**Finding the biaxial strain in the (11-20) plane that gives Nb5Si3 (P6_3/mcm) a chosen volume per atom**

We seek the biaxial strain in the (11-20) plane at which Nb5Si3 (P6_3/mcm) has a volume per atom of 15.352 Å³, to within 0.030 Å³, and determine it with PBEsol calculations in Quantum ESPRESSO. For this question the available settings are -3, -2, -1 and 0 %, and the answer must be drawn from among them.

At 0 %, the starting point, the result is 15.918 Å³. The value so far is too high. Since stretching a crystal usually gives it more volume, the next setting lies on the side that corrects this, and it is −1 %. It gives 15.720 Å³. A straight line through the last two runs reaches the target at about −2.9 %. The nearest setting available is −3 %, which gives 15.349 Å³. That is within the tolerance, and the search stops here.